The volume per atom of Si5SnC6 (P3m1) is to be brought to 10.5 Å³, within 0.1 Å³, by a suitable choice of biaxial strain in the (0001) plane. The calculations use PET-OMat-S in UPET. For this question the available settings are -4.5, -3, -1.5 and 0 %. No other values can be computed.

A first run is made at 0 %. It gives 11.4 Å³. It is known that stretching a crystal usually gives it more volume. As the value obtained so far is too high, the search moves to −3 %, and the result there is 10.8 Å³. A linear estimate from the last two results places the target near −4.5 %, so the next run is at −4.5 %, the closest setting. It gives 10.5 Å³. Since this falls within the tolerance, the search is complete after three runs.

The following table records each of these runs in sequence, from the first to the last.

```
strain (%)  volume per atom (Å³)
0                           11.4
−3                          10.8
−4.5                        10.5
```